Which of 12 crystals of three elements has a longitudinal speed of sound of 4.96 km/s, within 0.10 km/s? We calculate the longitudinal speed of sound with SevenNet-l3i5 in SevenNet 0.13.0, one candidate at a time.

The table lists the mean nearest-neighbour distance of every candidate, taken from earlier calculations.

| candidate | structure | mean nearest-neighbour distance (Å) |
|---|---|---|
| NbCo2Rh | P4/mmm | 2.622 |
| TiSnC2 | R-3m | 2.259 |
| MnCrS2 | P4/mmm | 2.524 |
| GaB2As3 | P3m1 | 2.133 |
| Sr3MgO | Pm-3m | 2.911 |
| In2AsP | P-4m2 | 2.617 |
| GaSbTe3 | Cc | 2.705 |
| CoAuSe4 | P2_1/c | 2.429 |
| Hf3Ge3N8 | R-3m | 1.993 |
| In5CuSe8 | F-43m | 2.635 |
| CrW7N8 | P3m1 | 2.126 |
| LuNbO4 | P2_1 | 2.039 |

For crystals of three elements, earlier results link a larger mean nearest-neighbour distance to a lower longitudinal speed of sound in most cases. We let this steer the search.

First we calculate In5CuSe8, which gives a longitudinal speed of sound of 3.53 km/s. Too low. A smaller mean nearest-neighbour distance should help, so we try CoAuSe4 (2.429 Å) and get 3.57 km/s. Since the value lies below the target, we move to a smaller mean nearest-neighbour distance and take GaB2As3, at 2.133 Å. It yields 5.02 km/s. This is the crystal we are looking for, so the search stops here.